At which biaxial strain in the (001) plane does the density of Ni3Si2Ge (Pmm2) reach 7.08 g/cm³, within 0.01 g/cm³? I answer this with MACE-MPA-0 calculations in MACE 0.3.16. Keep in mind that the calculations cover just -1, 0, +1 and +2 %. Values in between were not computed.

Starting at +1 %, I obtain 6.89 g/cm³.

With the value too low, I look at what we know: stretching a crystal usually lowers its density. This points me to −1 %, and that run gives 7.08 g/cm³. This meets the target of 7.08 g/cm³ within the tolerance, and the search stops.